In this exercise we look for the biaxial strain in the (0001) plane at which GaIn3N4 (P3m1) has a strain normal to the plane of 0.7 %, within 0.1 %. The calculations are done with PBEsol in VASP. Only the settings -1, -0.5, +0.5 and +1 % are open to calculation, so the search proceeds over this list alone.

The first run, at −0.5 %, gives 0.3 %.

At this stage the value is too low. It is known that a crystal that is stretched in a plane usually gets thinner across it, and so the setting −1 % should bring the value closer to the target. The run gives 0.7 %.

The result is within the tolerance of the target, so we stop here, having made two runs.